Finding the strain along [1-100] under uniaxial stress that gives WMoTe2Se2 (P3m1) a chosen volume per atom

Let's find the strain along [1-100] under uniaxial stress at which the volume per atom of WMoTe2Se2 (P3m1) hits 22.967 Å³, within 0.020 Å³. We use VASP with rev-vdW-DF2 for each run. The settings we can run are -0.8, 0, +0.8 and +1.6 %, and those are the only ones available to us.

We begin at 0 %, which gives 22.874 Å³. The value so far is too low. We know that stretching a crystal usually gives it more volume, so the next setting should be on the side this points to. That is +0.8 %, and it gives 22.980 Å³.

That meets the target: at +0.8 % the value is 22.980 Å³, close enough to 22.967 Å³. It took two runs in total. If we interpolate between the runs, we would hit exactly 22.967 Å³ at about +0.702 %.